**Dependence of the band gap of Zn3SeS2 (P3m1) on biaxial strain in the (0001) plane**

At which biaxial strain in the (0001) plane does Zn3SeS2 (P3m1) attain a band gap of 1.435 eV, to within 0.010 eV? This was determined from PBEsol calculations performed with VASP. Calculations are available only at the following settings: -4.5, -3, -1.5 and 0 %.

The search started at 0 % with a result of 1.481 eV. Since the initial calculation was performed at the extreme setting and already exceeded the target, the search could continue in one direction only. The setting -1.5 % was examined next and yielded 1.467 eV.

A linear estimate from the last two results places the target near -4.9 %. At the closest available setting, -4.5 %, we obtain 1.294 eV. Since the target falls between the values obtained at -4.5 % and -1.5 %, we chose -3 %, which lies between them. This yields 1.407 eV. Neither -3 % nor -1.5 %, although adjacent and bracketing the target of 1.435 eV, yields a result within the tolerance. The closest is obtained with -3 %, at 1.407 eV. A linear estimate between the two results gives about -2.3 % for the point at which the target would be met.